**Screening crystals that contain titanium for a crystal with a given minimum direct gap**

Which of 12 crystals that contain titanium has a minimum direct gap of 0.91 eV, within 0.07 eV? We answer this by calculating candidates one by one with HSE06 in VASP. The geometries used here come from an earlier relaxation with r2SCAN+rVV10.

The mean atomic mass of each candidate is already known and is listed below.

| candidate | mean atomic mass (u) |
|---|---|
| Hf2TiS6 (P-31m) | 66.36 |
| TiS2 (P6_3mc) | 37.33 |
| HfTi2GeO8 (Pmm2) | 39.57 |
| TiSn2Se3S3 (Cm) | 68.71 |
| TiSn2Se4S2 (P-3m1) | 73.92 |
| TiSn3SeS7 (P3m1) | 58.95 |
| TiPt2S6 (P-31m) | 70.04 |
| TiGeO3 (R-3) | 33.70 |
| Hf2TiSe4S2 (P-3m1) | 87.21 |
| TiSn2S6 (P-31m) | 53.07 |
| ZrTiSe4 (P2/m) | 75.83 |
| Zr2TiSe4S2 (P-3m1) | 67.81 |

The choice is guided by a trend seen in earlier results for crystals that contain titanium: a higher mean atomic mass mostly comes with a smaller minimum direct gap. The first candidate is TiGeO3, and its minimum direct gap comes out as 2.34 eV. Since the result is too high, we move to TiSn3SeS7, whose mean atomic mass of 58.95 u is higher. Its result is 0.94 eV. This is the crystal that was sought, so the search ends here.